For K2TaNbO6 (Pm), the task is to find the biaxial strain in the (001) plane at which the mean nearest-neighbour distance equals 2.0446 Å to within 0.0030 Å. The runs below are PBEsol calculations done in VASP. Keep in mind that the settings are fixed in advance. Only -4.5, -3, -1.5 and 0 % can be used.

As a starting point, we take 0 %. The result is 2.1063 Å. We know that stretching a crystal usually moves its atoms apart. With the current value too high, this points to -1.5 % as the next setting, which gives 2.0956 Å.

The last step went the right way but not far enough. The next run goes further, to -3 %, and gives 2.0686 Å. From the last two runs, a linear estimate gives about -4.3 %. The run at -4.5 %, the nearest setting available, yields 2.0452 Å. Since this is close enough to 2.0446 Å, the search is complete.